Which of the crystals of space group Pm has the lattice parameter b we are after?

The task is to find which of 10 crystals of space group Pm has a lattice parameter b of 4.0894 Å, within 0.0200 Å. We shall calculate the lattice parameter b with PBE+D3 in CP2K, taking one candidate after another.

The table below lists the mean atomic mass of each candidate, which is already known.

| candidate | mean atomic mass (u) |
|---|---|
| AlInSbAs | 85 |
| Ga2In2AsP3 | 67 |
| Al2Ga2Sb3P | 74 |
| Zn2Hg2SeS3 | 88 |
| Al3GaSbAs2P | 57 |
| Al3InSb2P2 | 63 |
| AlIn5Sb4N2 | 93 |
| Si2Ge3Sn2C | 65 |
| InB3Sb2P2 | 57 |
| Bi3SbTe6 | 151 |

Earlier results for crystals of space group Pm show that those with a higher mean atomic mass mostly have a larger lattice parameter b. We use this to guide our choice. We begin with AlIn5Sb4N2, which gives a lattice parameter b of 4.1742 Å. The result is above the target, so the next candidate should have a lower mean atomic mass. We choose AlInSbAs, with 85 u, and get 4.3515 Å. Against the rule of thumb, AlInSbAs takes us further from the target. This shows that mean atomic mass is not the only thing that matters, but we continue. Since the value is too high, we look for a lower mean atomic mass. Al3InSb2P2 has 63 u, and its result is 4.1546 Å. That is too high, so we pick a crystal with a lower mean atomic mass: Al3GaSbAs2P, whose mean atomic mass is 57 u. It gives 4.0824 Å. This is within the tolerance, so this crystal is the one we were looking for.